We have 15 crystals that contain lanthanum and want one whose formation energy is -3.494 eV/atom, plus or minus 0.100 eV/atom. One candidate at a time, we calculate it with r2SCAN in GPAW 26.7.0.

The table below lists the volume per atom for every candidate, taken from earlier calculations.

| candidate | volume per atom (Å³) |
|---|---|
| LaNi2B2C (I4/mmm) | 11.65 |
| LaCoPb2 (Cmcm) | 25.24 |
| LaCu2 (P6/mmm) | 20.73 |
| La2ScAlSe6 (Fm-3m) | 25.05 |
| LaLuAl2O6 (P-3m1) | 12.44 |
| NaLaPb2O6 (P4/mmm) | 14.86 |
| La2B3C (Amm2) | 18.85 |
| La4HfTi3O14 (R-3m) | 13.26 |
| LaAl2Cu3O6 (C2/m) | 12.23 |
| LaZn3Si2 (P6/mmm) | 18.13 |
| LaIr3 (R-3m) | 18.56 |
| LaN (rock salt) | 18.68 |
| La2TiAlSe6 (Fm-3m) | 24.07 |
| LaYAl2O6 (I-42m) | 10.56 |
| KLaZr2O6 (I-42m) | 13.83 |

The choice is guided by earlier results for crystals that contain lanthanum, in which a larger volume per atom mostly came with a higher formation energy. First we calculate La4HfTi3O14. The result is -3.633 eV/atom. We're under the target, so the next candidate should have a larger volume per atom. KLaZr2O6 has 13.83 Å³, and it comes out at -3.484 eV/atom. That meets the target of -3.494 eV/atom within the tolerance, so this crystal is the answer. The search took two runs.